Which of 10 crystals of space group I-42d has a band gap of 5.7 eV, within 0.1 eV? We calculate the band gap one candidate at a time with PBEsol in Quantum ESPRESSO 7.5. A relaxation with PBE provides the crystal structures for these calculations.

For each candidate we already know the mean atomic mass, as listed below.

```
candidate  mean atomic mass (u)
Si2GeN4                   26.40
TiSi2N4                   22.87
InAlN2                    42.45
GeSn2N4                   52.30
La2PbS4                   87.61
InCuSe2                   84.08
SiO2                      20.03
AlCuSe2                   62.12
GaCuSe2                   72.80
LiAgF2                    38.20
```

Earlier results for crystals of space group I-42d show that those with a higher mean atomic mass mostly have a smaller band gap. We use this to guide the choice.

We start with InCuSe2, which gives 0.0 eV. We need a higher result, so we take TiSi2N4, with a lower mean atomic mass of 22.87 u. The calculation gives 2.0 eV. This is too low, so we move to a crystal with a lower mean atomic mass: SiO2, with 20.03 u. It gives 5.7 eV. This is the crystal we look for, and no further candidates are needed.